PBEsol calculations in VASP are used to find the biaxial strain in the (001) plane at which CuSe (Cmcm) has a mean nearest-neighbour distance of 2.315 Å, to within 0.003 Å. Only the settings -1.6, -0.8, 0, +0.8 and +1.6 % are open for runs.

At 0 % the calculation gives 2.343 Å. The value so far is too high. Since stretching a crystal usually moves its atoms apart, the next setting is -0.8 %, which gives 2.330 Å. The last two points put the target near -1.72 % on a straight line. Run at -1.6 %, the nearest available, gives 2.317 Å. That is near enough to 2.315 Å, so the search ends after three runs.